Finding the thickness of a film with (110) faces that gives ZnTe (zinc blende) the wanted electron affinity

For ZnTe (zinc blende), I want to know at which thickness of a film with (110) faces the electron affinity equals 3.336 eV to within 0.020 eV. I run GPAW 26.7.0 with r2SCAN at a series of settings to find out. My runs are restricted to 4.4, 8.7, 13.1 and 17.5 Å.

My first calculation was at 4.4 Å. The result is 2.892 eV. First run: extreme setting, value too low. Remaining settings lie on one side. Run at 8.7 Å gives 3.121 eV.

The last step went the right way but not far enough, so I moved on to 13.1 Å, which gives 3.257 eV. The change was in the right direction but too small. At 17.5 Å, further along, the result is 3.333 eV. This result lies within the tolerance, and I ended the search at this point.

The following table gathers the runs discussed above, listed in the sequence in which I performed them.

```
thickness (Å)  electron affinity (eV)
4.4                             2.892
8.7                             3.121
13.1                            3.257
17.5                            3.333
```